We want the Fermi velocity of SmO (rock salt) to come to 0.66 ×10⁵ m/s, within 0.01 ×10⁵ m/s, by changing the pressure. Calculations with PBE in VASP 6.6.1 show when it does. Only the settings 0, 3, 6 and 12 GPa are available for runs.

Start with 3 GPa: the result is 0.58 ×10⁵ m/s. Too low. To learn which way to move, we run a second time at 0 GPa and get 0.55 ×10⁵ m/s. A straight line through the last two runs reaches the target at about 11.0 GPa. The nearest available setting is 12 GPa, which gives 0.66 ×10⁵ m/s. That meets the target: 12 GPa gives 0.66 ×10⁵ m/s, after three runs.